Finding a crystal with a chosen bulk modulus among crystals that contain tellurium

This search covers 15 crystals that contain tellurium. The goal is a bulk modulus of 54 GPa, within 1 GPa. Candidates are calculated one at a time with LDA in the unnamed code.

Previous calculations provide the volume per atom for all candidates. They are listed in the following table.

```
candidate     structure  volume per atom (Å³)
Zn2Cd4Te4SeS         C2                  28.2
Zn4TeSe2S         I-42m                  22.0
FeRuTe4            P2/m                  21.0
ZnCd3TeSe3          R3m                  27.0
Cd6TeSe3S2         P3m1                  26.9
ZnHg2Te3           Imm2                  31.0
ZnCd3Te4          P-43m                  31.3
ZnCd3Te3Se          R3m                  29.8
Mg6TeSe3S2         P3m1                  25.1
SnTe                R3m                  30.3
Zn2Cd2Te3Se         R3m                  28.6
Mg5CdTe6             C2                  25.7
Hg3TeS2          I4/mmm                  22.1
Zn2TeSe           P-4m2                  24.2
Y2Te2Se           P-6m2                  33.6
```

Earlier data on crystals that contain tellurium help here. In these, the bulk modulus is mostly lower where the volume per atom is larger. This tells us which candidate to try. Y2Te2Se is calculated first. Its bulk modulus is 52 GPa. The result is below the target. The next candidate should have a smaller volume per atom. We take ZnCd3Te4, whose volume per atom is 31.3 Å³. It gives 48 GPa. Against the rule of thumb, ZnCd3Te4 moved the result away from the target. So the volume per atom does not explain everything. The search continues. We are below the target. Next is SnTe, with a smaller volume per atom of 30.3 Å³. Its result is 50 GPa. By a straight line through the last two results, we need a volume per atom of about 28.3 Å³. Zn2Cd4Te4SeS has 28.2 Å³, the nearest value left. Its result is 54 GPa. This crystal meets the tolerance. The search ends after four runs.